# Searching crystals of space group I4/mmm that contain copper for a target degree of spin polarisation near the Fermi level

Search among 9 crystals of space group I4/mmm that contain copper for one with a degree of spin polarisation near the Fermi level of 17 %, with a tolerance of 3 %. The degree of spin polarisation near the Fermi level of each candidate is calculated in turn, with r2SCAN in VASP 6.6.1.

Known mean nearest-neighbour distances of the candidates, taken from earlier calculations:

```
candidate      mean nearest-neighbour distance (Å)
Ti2Cu3                                        2.59
Nd2CuO4                                       2.17
VCu8                                          2.51
CoCu8                                         2.53
Ti3Cu4                                        2.58
Zn2Ni5Cu                                      2.50
Ba2MnCu2Se2O2                                 2.44
Ce2CuO4                                       2.19
CuF                                           2.15
```

For crystals of space group I4/mmm that contain copper, past results show a larger mean nearest-neighbour distance usually together with a lower degree of spin polarisation near the Fermi level. Candidates are picked accordingly. First candidate: Nd2CuO4, with a degree of spin polarisation near the Fermi level of 93 %. Too high. Next is Ti2Cu3, which has a larger mean nearest-neighbour distance (2.59 Å), giving 18 %. That matches the target within tolerance, and the search ends with this crystal.